At which pressure does the volume per atom of GaInN2 (R-3m) reach 10.74 Å³, within 0.04 Å³? Calculations with PBEsol in VASP 6.6.1 answer this. Calculations are available only at the following settings: 0, 4, 8 and 16 GPa.

At 8 GPa, the first calculation gives 10.59 Å³. The value so far is too low. Since pressure lowers the volume per atom, the next setting should lie on the side this indicates, so we try 0 GPa. It gives 10.98 Å³. From a straight line through the two most recent results, the target lies at about 4.9 GPa. So the next run is at 4 GPa, the nearest available setting. It gives 10.77 Å³. The result lies within the tolerance, so no further runs are needed.